For YGe2SbTe5 (P3m1), the aim is a lattice parameter c of 16.9669 Å within 0.0200 Å, reached by varying the pressure. The runs use rev-vdW-DF2 in VASP. Runs can be carried out at 0, 1, 2 and 4 GPa, and at no other setting.

A first calculation at 0 GPa yields 17.2082 Å. Physical reasoning fixes the next step. The present value is too high, and pressure usually shortens the lattice parameters, so the search continues with 2 GPa, giving 16.9644 Å.

This is within the tolerance, and the search ends after two runs. Interpolation between the runs places a value of exactly 16.9669 Å at about 1.98 GPa.